### A screen of crystals of space group P2_1/c for a given density

The question here is which of the 15 crystals of space group P2_1/c comes to a density of 8.6 g/cm³, to within 0.2 g/cm³. Calculations are done one candidate at a time, with PBEsol in the unnamed plane-wave code.

The table below gives the known mean atomic mass for every candidate.

```
candidate  mean atomic mass (u)
NbVO4                     34.64
Ca2SiO4                   24.61
CdP4                      47.26
LiBiO3                    52.78
I2O5                      47.69
OsAsS                     99.07
MgSiO3                    20.08
ZnP4                      37.86
NbVSe4                    76.62
NaSb                      72.38
RhP2                      54.95
YScAl2O6                  28.38
Sb2Se5                    91.20
FeSbTe                   101.73
HgP4                      64.90
```

Among crystals of space group P2_1/c, a higher mean atomic mass has mostly gone with a higher density in earlier results. The search used this as a guide. I2O5 is calculated first and gives 5.2 g/cm³. To bring the value up, a candidate with a higher mean atomic mass is needed. Sb2Se5, whose mean atomic mass is 91.20 u, gives 5.3 g/cm³. As the result falls short of the target, the next candidate has a higher mean atomic mass. FeSbTe (101.73 u) yields 8.6 g/cm³. As this is close enough to the target of 8.6 g/cm³, no further crystals were examined.